### Worked example: the biaxial strain in the (0001) plane at which Ga4InN5 (R3m) reaches a given density

We wish to know the biaxial strain in the (0001) plane at which the density of Ga4InN5 (R3m) comes to 6.36 g/cm³, give or take 0.03 g/cm³. Calculations with PBEsol, carried out in SIESTA 5.4.2, will settle the question. Runs are available at -3, -1.5, 0, +1.5 and +3 % only, so the answer must be sought among these settings.

At 0 % the calculation gives 6.24 g/cm³. Our value is too low at this stage. Since stretching a crystal usually lowers its density, the next setting to try is −3 %, and it gives 6.54 g/cm³.

The straight line through the last pair of points crosses the target at about −1.2 %, so the next run is at −1.5 %, the nearest setting. It yields 6.38 g/cm³. This meets the target of 6.36 g/cm³ within the tolerance, and the search ends after three runs.

All of the calculations discussed so far are summarised below, in the order in which they were made.

| strain (%) | density (g/cm³) |
|---|---|
| 0 | 6.24 |
| −3 | 6.54 |
| −1.5 | 6.38 |